On the share of P replaced by Bi required for a chosen formation energy in PtP2 (Pa-3)

At which share of P replaced by Bi does the formation energy of PtP2 (Pa-3) reach -0.237 eV/atom, within 0.002 eV/atom? Calculations with PBEsol in Quantum ESPRESSO are used to find out. Results can be obtained at 0, 25, 62.5, 75 and 100 %, but not at intermediate settings.

Run one is made at 62.5 % and gives -0.287 eV/atom. The value is below the target, but the direction of change is not yet known. At 75 %, a second run gives -0.236 eV/atom. With the target at -0.237 eV/atom, the result falls within the tolerance. The search therefore stops. By interpolation between the runs, the value of exactly -0.237 eV/atom falls at about 74.8 %.